## How pressure controls the band gap of MgZn2O3 (Imm2)

Calculations in GPAW 26.7.0 with HSE06@PBE are used here. They should find the pressure at which MgZn2O3 (Imm2) reaches a band gap of 3.57 eV, within 0.02 eV. The structures were relaxed beforehand with r2SCAN, a different method. The choice of settings is fixed. Calculations can be done at 0, 5, 10, 15 and 20 GPa, and at no other values.

At 0 GPa, the first run gives 3.27 eV. Because the first run sat at the end of the range and came out too low, only one side can be searched. 5 GPa is tried next. It yields 3.38 eV. By a straight line through the last two points, the target lies at about 13.6 GPa. The run at 15 GPa, the nearest setting, gives 3.57 eV. The result matches 3.57 eV within the tolerance. We stop here.